# Controlling the volume per atom of MnSnO3 (R-3) with the biaxial strain in the (0001) plane

The question is at which biaxial strain in the (0001) plane the volume per atom of MnSnO3 (R-3) reaches 12.392 Å³, within 0.040 Å³. I answered it with rigid-ion Morse calculations in LAMMPS. Only -3, -1.5, 0, +1.5 and +3 % are available as settings for the runs.

Starting at 0 %, the result is 12.161 Å³. So far the value is too low. The next setting follows from the fact that stretching a crystal usually gives it more volume, which points to +3 %. Its result is 12.608 Å³. From the last two runs, a linear estimate lands at about +1.6 %. At +1.5 %, the closest setting available, the result is 12.382 Å³. This is close enough to 12.392 Å³, and the search ends after three runs.